The question is which of 12 crystals that contain tungsten has a Debye temperature of 101.4 K, within 10.0 K. It is answered by calculating the Debye temperature of the candidates one by one, with r2SCAN in VASP 6.6.1.

Earlier calculations have provided the mean nearest-neighbour distance of all candidates. They are collected in the following table.

```
candidate         structure  mean nearest-neighbour distance (Å)
HfWC                   P3m1                                2.185
WB2                  P6/mmm                                1.964
MgW2            cubic Laves                                2.829
Rb2WI6                Fm-3m                                3.030
HfW                    Cmmm                                2.853
BaWO3      cubic perovskite                                2.193
NbW                   Fd-3m                                2.793
TaAl10W                P312                                2.750
Ba2CoWO6              Fm-3m                                2.140
WS3               ReO3 type                                2.329
PtW                    Pmma                                2.741
WO3                  P4/nmm                                1.829
```

The choice of candidates can be guided by earlier results for crystals that contain tungsten. In those, the Debye temperature was mostly lower when the mean nearest-neighbour distance was larger. The search is started with WS3. Its Debye temperature comes out as 355.2 K. A larger mean nearest-neighbour distance should bring the value down, so Rb2WI6 is chosen, with 3.030 Å. Its result is 103.7 K. This crystal is therefore the one that was looked for, and the search is complete.